### Required share of Li replaced by Na for a given bulk modulus of LiH (rock salt)

I want to know at what share of Li replaced by Na the bulk modulus of LiH (rock salt) comes to 32 GPa, within 1 GPa, and I determine this from PBE calculations run in Quantum ESPRESSO 7.5. Runs are available only at 0, 25, 75 and 100 %.

A first calculation at 75 % yields 25 GPa. That is too low, and one run does not tell me which direction to go, so I tried 100 % next. It gives 23 GPa. Moving that way took the result further from the target. At 25 %, on the other side, I get 32 GPa. This is close enough to the target of 32 GPa, and the search ends after three runs.